Screening crystals that contain nitrogen by shear modulus

This search goes through 11 crystals that contain nitrogen one at a time, calculating the shear modulus with PET-OMAD-S in UPET, until one reaches 31 GPa within 5 GPa.

The formation energy of each candidate is already known from earlier calculations:

```
candidate    structure  formation energy (eV/atom)
VRuN            P4/nmm                     -0.7231
Ta5NbN6           Pmm2                     -1.3573
Sc3AlInN5          R3m                     -1.4329
GaBN2             P3m1                     -0.5802
ZrHf3N4          Pm-3m                     -1.9459
Ta3WN4           P-3m1                     -1.0456
InB5As3N3           Cm                     -0.1865
AlB5Sb3N3           Pm                      0.1599
Ga7BN8              Pm                     -0.6202
Hf3NbN4           Cmmm                     -1.7562
Sc10GaInN12       C2/m                     -1.7267
```

Earlier results for crystals that contain nitrogen suggest that the shear modulus is mostly lower where the formation energy is higher, and the search uses this as a guide.

The first candidate is Sc10GaInN12, with a shear modulus of 137 GPa.

Too high. A higher formation energy should help, so GaBN2 (-0.5802 eV/atom) comes next, giving 128 GPa.

That is too high, so next is a crystal with a higher formation energy: AlB5Sb3N3, at 0.1599 eV/atom. It gives 30 GPa.

So this is the one, and the search is complete after three runs.